Calculations with LDA, run in CP2K, can tell us at which strain along [0001] under uniaxial stress the minimum direct gap of In2SeS (R3m) comes to 0.41 eV, within a tolerance of 0.01 eV. The calculations can only be carried out at a fixed set of settings, namely -1.5, -0.75, 0, +0.75 and +1.5 %.

The first run, at 0 %, gives 0.36 eV.

This falls short of the target. One result alone cannot tell us the direction to go, so we try +1.5 % next and get 0.47 eV.

Following a straight line through the latest two runs leads to roughly +0.68 %. At +0.75 %, the closest setting, the value is 0.41 eV.

The value now falls within the accepted range around the target, so the search is complete after three runs.

The following table gathers the runs from the account above, from first to last.

| strain (%) | minimum direct gap (eV) |
|---|---|
| 0 | 0.36 |
| 1.5 | 0.47 |
| 0.75 | 0.41 |